Aim: find the biaxial strain in its plane at which IrO2 (single layer) has a mean nearest-neighbour distance of 2.0567 Å, within 0.0008 Å. Method: vdW-DF, run in SIESTA. Runs are possible only at 0, +0.5, +1 and +2 %.

First run at 0 %: the result is 2.0525 Å. The value so far is too low. Since stretching a crystal usually moves its atoms apart, the next setting is +0.5 %, on the side this points to. It gives 2.0566 Å. This lies close enough to the target of 2.0567 Å, and the search stops after two runs.